Among 11 crystals of space group R3m, the search looks for one with an elastic constant C44 of 50.99 GPa, within 4.00 GPa. Each candidate is calculated separately with PET-OMAD-S in UPET. Values of the volume per atom, known from earlier calculations, are available for every candidate:

```
candidate,volume per atom (Å³)
Al2Ga2InSb5,29.939
HfVWC2,11.792
Mg4TeSeS2,25.871
Hg4Te2SeS,30.749
HfSi4GeN8,9.423
ZrAgTeSe,22.896
GaBSbP,18.884
MgZnSe2,24.223
Cd5Te2Se2S,29.741
GaBAs2,17.962
Cd5Te4Se,32.979
```

In crystals of space group R3m, the elastic constant C44 is mostly lower when the volume per atom is larger, as earlier results show. The search uses this trend to pick candidates. The first run, for Cd5Te4Se, yields an elastic constant C44 of 11.94 GPa. Too low. The next candidate, Mg4TeSeS2, has a smaller volume per atom of 25.871 Å³ and gives 11.03 GPa. The result for Mg4TeSeS2 moved away from the target, against the rule of thumb, so volume per atom is not all that counts. The search continues. To raise the result, the search moves to a smaller volume per atom, choosing GaBSbP (18.884 Å³). Its result is 44.25 GPa. The last two results define a straight line that meets the target at a volume per atom of about 17.466 Å³. The nearest remaining candidate, GaBAs2 at 17.962 Å³, yields 48.20 GPa. This crystal meets the target of 50.99 GPa, found after four runs.